# Locating the wanted minimum optical phonon frequency among crystals of space group Pca2_1

Among 8 crystals of space group Pca2_1, the workflow seeks one with a minimum optical phonon frequency within 2 cm⁻¹ of 53 cm⁻¹, calculating the minimum optical phonon frequency with PBEsol in VASP for one candidate at a time. Each candidate's mean nearest-neighbour distance, as obtained in earlier calculations, is given here.

| candidate | mean nearest-neighbour distance (Å) |
|---|---|
| ZrSe2 | 2.63 |
| IrSbSe | 2.55 |
| HfSe2 | 2.62 |
| IrSbTe | 2.65 |
| ZrS2 | 2.51 |
| HfO2 | 2.05 |
| IrSbS | 2.44 |
| HfS2 | 2.50 |

Within crystals of space group Pca2_1, candidates with a larger mean nearest-neighbour distance have mostly shown a lower minimum optical phonon frequency in earlier results, which directs the selection. The first candidate is HfS2, with a minimum optical phonon frequency of 68 cm⁻¹. Since the value is too high, the next candidate is HfSe2, whose mean nearest-neighbour distance is larger (2.62 Å). Result: 52 cm⁻¹. The crystal therefore meets the target 53 cm⁻¹, which completes the search.